Which of 15 films that contain manganese has a net spin moment per atom of 0.602 μB, within 0.070 μB? The net spin moment per atom is calculated with PBE in VASP, one candidate at a time. Previous calculations provide the density of states near the Fermi level for each candidate, shown in the table.

| candidate | crystal structure | film | DOS within 0.2 eV of the Fermi level (states/eV per atom) |
|---|---|---|---|
| MnGa(110) | P4/mmm | 13.4 Å | 0.62 |
| Mn3Pt5Re2Sb5(110) | – | 11 Å, Re at the surface | 0.50 |
| MnAlCoCu(110) | P4mm | 4.2 Å | 0.70 |
| MnFe2Co2(001) | C2/m | 13.6 Å | 0.98 |
| MnFeO2(001) | I4_1/amd | 6.7 Å | 0.62 |
| NaMnP(100) | P4/nmm | 7.5 Å | 0.65 |
| MnGaNi2(100) | I4/mmm | 3.8 Å | 0.59 |
| VMnO4(001) | P2_1/c | 9.8 Å | 0.30 |
| Mn3Sn(0001) | P6_3/mmc | 4.3 Å | 1.10 |
| Mn2AlB2(100) | Cmmm | 7.2 Å | 0.56 |
| MgMn2Ir(100) | Ama2 | 6.7 Å | 1.01 |
| MnCoPd2(110) | Pmmm | 6.7 Å | 0.99 |
| MnCrTe2(11-20) | P-3m1 | 8.4 Å | 0.58 |
| Mn3Zn3Te4Se2(10-10) | – | 11 Å, Se at the surface | 0.31 |
| Mn2AlSb(100) | – | 10 Å, Sb at the surface | 0.71 |

Among films that contain manganese, a higher density of states near the Fermi level has mostly gone with a larger net spin moment per atom in earlier results, and the search uses this. We start with MnCrTe2(11-20) and obtain 1.952 μB. Since that is too high, VMnO4(001), with a lower density of states near the Fermi level of 0.30 states/eV per atom, is next. Result: 0.667 μB. This crystal is the one sought, and the search ends here.